### Candidates among crystals that contain palladium with a prescribed Debye temperature

To find a crystal with a Debye temperature of 245 K (tolerance 6 K) among 15 crystals that contain palladium, we calculated candidates individually with EAM in LAMMPS 22 Jul 2025. For each candidate, the table below lists the volume per atom from earlier calculations.

| candidate | structure | volume per atom (Å³) |
|---|---|---|
| NiPdPt2 | Pmmm | 13.819 |
| Ni2PdPt2 | Cm | 13.182 |
| Fe4Co3Pd | Cmmm | 11.762 |
| FePd | P4/mmm | 13.125 |
| Fe5Pd | P-3m1 | 12.481 |
| Fe2Ni2PdPt3 | Pmm2 | 12.791 |
| FeNi3Pd2 | P4mm | 12.496 |
| Pd5Mo | P-62m | 15.353 |
| Co3Pd2 | P-3m1 | 12.808 |
| Co2PdPt | P4/mmm | 12.995 |
| FeCo2Pd2 | R3m | 12.887 |
| Fe2Pd | C2/c | 12.816 |
| Co5AgPd | P2_1/m | 12.725 |
| Fe9CoPd2 | P4/mmm | 12.064 |
| MgPd2Pt5 | I4/mmm | 15.201 |

The choice of the next candidate was based on earlier results for crystals that contain palladium, in which a larger volume per atom mostly accompanies a lower Debye temperature. Starting with FeCo2Pd2, we obtain a Debye temperature of 338 K. Next, MgPd2Pt5 was chosen for its larger volume per atom of 15.201 Å³, since the previous value was too high. It yields 246 K. No other candidates were needed, because this crystal meets the target of 245 K within the tolerance.